The task is to find, among 9 crystals of space group R3m, a crystal with a minimum direct gap of 3.77 eV within 0.10 eV. We use HSE06 in VASP and treat the candidates one by one. Before these calculations, we relax the crystal structures with PBE. We know the mean atomic mass of all candidates in advance, as the table below shows.

```
candidate    mean atomic mass (u)
AlAuAsI                     106.4
BaCO3                        39.5
AlAuAsBr                     94.7
Al2Ga2SbAs3                  67.5
RbTaO3                       62.9
HfTiPb2O6                    73.7
Cu3AgSO                      57.8
AlAuAsCl                     83.6
PbTiO3                       60.6
```

The choice of the next candidate follows a trend seen in earlier results for crystals of space group R3m: a higher mean atomic mass mostly comes with a smaller minimum direct gap. A first calculation, for AlAuAsI, returns 1.75 eV. We are below the target and move to AlAuAsCl, whose mean atomic mass of 83.6 u is lower. This gives 1.80 eV. The value lies below the target. We therefore choose PbTiO3, with a lower mean atomic mass of 60.6 u, and obtain 3.70 eV. This crystal matches the target 3.77 eV and ends the search after three runs.